Using PBEsol in VASP, I searched for the strain along [001] under uniaxial stress at which Cd4Pb4SeS7 (Cm) has a minimum direct gap of 1.56 eV, with a tolerance of 0.01 eV. The calculations were limited to the settings -1.2, 0, +1.2 and +2.4 %. Any answer therefore refers to one of these values rather than to a point in between.

At 0 %, the first calculation gives 1.60 eV.

The result is too high, and a second point is needed to know which way to go. At +2.4 % the value is 1.66 eV.

A linear estimate based on the last two runs gives about −1.6 %. The nearest available setting is −1.2 %, and there the result is 1.56 eV.

This is within the tolerance, so the search ended here.